The task: find, among 9 crystals of space group Imm2, one with a shear modulus of 134.09 GPa, to within 5.00 GPa. Each candidate is calculated separately with PET-MAD-S 1.6 in UPET.

The table lists the volume per atom for each candidate. These values come from earlier calculations.

```
candidate     volume per atom (Å³)
TiNb2CN2                    10.630
AlIn2SbP2                   26.727
Ti2VCN2                      9.441
GaIn4Sb3N2                  24.244
Al2In3Sb3As2                29.835
In5AsP4                     26.244
HfTi2CN2                    10.552
ZrSi4C5                     11.386
W3Si5Ge                     13.613
```

For crystals of space group Imm2, a larger volume per atom mostly means a lower shear modulus. We use this to choose the next candidate.

1. The search begins with Ti2VCN2, which gives 153.00 GPa.
2. This is too high. So the next crystal should have a larger volume per atom. We take ZrSi4C5, with volume per atom 11.386 Å³. It gives 119.28 GPa.
3. A straight line through the last two results reaches the target at a volume per atom near 10.532 Å³. The closest candidate still left is HfTi2CN2 (10.552 Å³), which gives 160.66 GPa.
4. Too high. We move to a larger volume per atom and pick TiNb2CN2, whose volume per atom is 10.630 Å³. This gives 137.17 GPa.

So this is the crystal we were looking for.